Goal: find the pressure at which the volume per atom of BN (P6_3/mmc) equals 8.493 Å³ to within 0.030 Å³. Method: r2SCAN+rVV10 calculations in VASP 6.6.1. Only the following settings can be used in a run: 0, 1, 2 and 3 GPa.

We start at 1 GPa. The result is 8.643 Å³. At this point the result is too high. It is known that pressure lowers the volume per atom. Applying this, the next setting is 3 GPa, and the run gives 8.339 Å³.

A straight line through the last two runs reaches the target at about 2.0 GPa. The nearest available setting is 2 GPa, and it gives 8.479 Å³. This is within the tolerance, so the search ends.

The following table summarizes every run above, listed in the sequence in which it was done.

```
pressure (GPa)  volume per atom (Å³)
1                              8.643
3                              8.339
2                              8.479
```